Among 13 crystals that contain lithium, I wanted to find one with a minimum direct gap of 3.73 eV, allowing 0.10 eV. Rather than calculating all of them, I computed the minimum direct gap with r2SCAN in VASP for one candidate after another. I did not relax the structures with the method used for the properties but beforehand, with PBEsol.

I list here the mean atomic mass of the candidates, a quantity already available for all of them.

| candidate | structure | mean atomic mass (u) |
|---|---|---|
| CsLiPb2Br6 | P4/mmm | 103 |
| LiCo2AuO4 | C2/m | 48 |
| Li3AsO4 | I4/mmm | 20 |
| Li2O | Pn-3m | 10 |
| Li2HfMoO6 | R3 | 38 |
| LiCdPO4 | Pnma | 31 |
| NaLiAl2S4 | C222_1 | 27 |
| K2LiBiCl6 | P4/mmm | 51 |
| LiIn5Te8 | C2 | 114 |
| BaLi4N2 | I4_1/amd | 28 |
| Li4ScNbN4 | P2/m | 22 |
| BaLiBi | P-6m2 | 118 |
| LiTaO3 | Pnma | 47 |

Earlier results for crystals that contain lithium show that those with a higher mean atomic mass mostly have a smaller minimum direct gap. I use this to guide the choice of the next candidate. For LiCo2AuO4, the first candidate, I obtain 1.42 eV. As the value is too low, I went on to Li2O, whose mean atomic mass of 10 u is lower. The calculation gives 3.79 eV. I stop here, since this crystal meets the target of 3.73 eV.